In this search, the setting that changes is the thickness of a film with (10-10) faces, and the goal is a mean nearest-neighbour distance of 1.957 Å for AlAuO2 (P6_3/mmc), within 0.002 Å. All runs use MACE-MPA-0 in MACE 0.3.16. It helps to keep in mind that the calculations cover just 5.1, 7.6, 10.2 and 12.7 Å, and nothing beyond these settings.

A first calculation at 5.1 Å yields 1.924 Å. The first run already used a setting at one end of the available range, and its result came out too low. That leaves only settings on one side to try, so the next run uses 10.2 Å. It gives 1.962 Å. With the target caught between 5.1 Å and 10.2 Å, a run at 7.6 Å comes next. The result is 1.957 Å. The target of 1.957 Å has now been reached closely enough, and the search finishes after three runs.